The goal is an in-plane stress of 4.824 GPa for Ca2FeMoO6 (P2_1/c), give or take 0.900 GPa. The question is what biaxial strain in the (010) plane gets there. We use PET-MAD-S 1.6 calculations in UPET to find out. Runs were possible at a fixed set of settings only. These were -3, -1.5, +1.5 and +3 %.

A first calculation at −3 % gives −10.231 GPa.

The search tries +1.5 % next and gets 4.422 GPa. The reason for this choice is simple. The value was too low, and more stretching needs more tensile stress.

This is close enough to the target of 4.824 GPa. The search stops after two runs.